### Formation energy of crystals that contain barium: search for a target value

Calculations with r2SCAN in GPAW 26.7.0 were made, one candidate at a time, to find which of 12 crystals that contain barium had a formation energy of -0.6593 eV/atom within 0.1000 eV/atom. For each candidate the volume per atom was known from earlier calculations, as listed in the following table.

| candidate | structure | volume per atom (Å³) |
|---|---|---|
| BaCu2S2 | I4/mmm | 19.340 |
| Ba3BPO7 | P6_3mc | 16.366 |
| Ba2ZrSnO6 | P4/mmm | 14.479 |
| Ba2Si | antifluorite | 43.029 |
| Ba4Zr2HfTiO12 | I4mm | 14.290 |
| BaGa2H2 | P-3m1 | 17.635 |
| BaSrPb4 | P2/m | 36.575 |
| BaLi2 | P6/mmm | 39.280 |
| BaTiTe3 | P3m1 | 34.041 |
| Ba3PbO | Pm-3m | 33.453 |
| Ba2Sb | I4/mmm | 43.926 |
| BaRh2As2 | I4/mmm | 21.618 |

The choice was guided by earlier results for crystals that contain barium, in which a larger volume per atom mostly went with a higher formation energy. The calculation for Ba4Zr2HfTiO12, taken first, gave -3.5421 eV/atom. Being too low, the result pointed to a larger volume per atom. Ba2Si (43.029 Å³) was calculated next and gave -0.4014 eV/atom. By a straight line through the last two points, the target lay at a volume per atom of about 40.669 Å³. Among the remaining candidates BaLi2 was nearest (39.280 Å³) and gave 0.0428 eV/atom. Against the rule of thumb, BaLi2 took the result further from the target. The volume per atom was clearly not the only factor, and the search continued. Since the value exceeded the target, Ba3PbO, with its smaller volume per atom of 33.453 Å³, was taken next, giving -1.5803 eV/atom. A straight line through the last two results put the target at a volume per atom of about 36.759 Å³. Of the candidates left, BaSrPb4 came nearest, at 36.575 Å³, and gave -0.6010 eV/atom. Its result matched -0.6593 eV/atom within the tolerance, which made it the crystal looked for.